Using PBEsol in CP2K, we calculate the ionisation energy of one candidate after another from 11 films that contain oxygen until one comes within 0.10 eV of 4.05 eV. The following table shows the mean nearest-neighbour distance of the candidates, as found in earlier calculations.

| candidate | crystal structure | film | mean nearest-neighbour distance (Å) |
|---|---|---|---|
| LaTaO4(010) | Cmc2_1 | 22.0 Å | 2.012 |
| ZnCdO2(010) | Pmc2_1 | 6.0 Å | 1.969 |
| Ba2SnO4(001) | – | 13 Å, Ba at the surface | 2.274 |
| ZrTiO4(001) | P2_1 | 10.2 Å | 1.932 |
| Ta2O5(010) | Cmmm | 6.6 Å | 1.914 |
| Sr2TiO4(100) | I4/mmm | 9.7 Å | 2.090 |
| NbNO(110) | I4_1md | 9.7 Å | 1.900 |
| HfSiO4(010) | Cmmm | 9.8 Å | 1.857 |
| LaNbO4(001) | I4_1/a | 11.7 Å | 1.958 |
| Al2O3(0001) | R-3c | 10.8 Å | 1.816 |
| LaZnSbO(100) | – | 8 Å, Sb at the surface | 2.462 |

For films that contain oxygen, previous results indicate that the ionisation energy is mostly lower where the mean nearest-neighbour distance is larger. The search makes use of this when choosing the next crystal.

The search begins with Ta2O5(010), for which the calculation gives 5.62 eV. That is too high, so the next candidate is a crystal with a larger mean nearest-neighbour distance: Sr2TiO4(100), whose mean nearest-neighbour distance is 2.090 Å. It gives 4.00 eV. The result for Sr2TiO4(100) is 4.00 eV, which meets the target of 4.05 eV. This took two runs.